The question for this entry: which of 12 crystals that contain yttrium has an elastic constant C11 of 63.2 GPa, within 10.0 GPa? We calculate the elastic constant C11 with PET-OMat-S in UPET, one candidate at a time. The following table collects the mean nearest-neighbour distance of the candidates from earlier calculations.

| candidate | structure | mean nearest-neighbour distance (Å) |
|---|---|---|
| SrY2Si2 | P4mm | 2.870 |
| YScN2 | P-3m1 | 2.351 |
| Y2ScAlIn4N8 | P3m1 | 2.131 |
| CeY | R-3m | 3.512 |
| YSc3GaN5 | R3m | 2.262 |
| YMgBiSb | P4/nmm | 3.111 |
| YAl8Au4 | I4/mmm | 2.708 |
| YScIn2N4 | I-4m2 | 2.286 |
| YTiO3 | cubic perovskite | 2.109 |
| YScN2 | P4/mmm | 2.359 |
| YPd3 | Cu3Au type | 2.917 |
| Y2InN3 | P-3m1 | 2.415 |

To pick candidates we lean on earlier results for crystals that contain yttrium: those with a larger mean nearest-neighbour distance mostly have a lower elastic constant C11.

First up is YMgBiSb, with a result of 74.0 GPa.

That is too high, so next we take a crystal with a larger mean nearest-neighbour distance: CeY, whose mean nearest-neighbour distance is 3.512 Å. It gives 67.7 GPa.

This is close enough: CeY gives 67.7 GPa.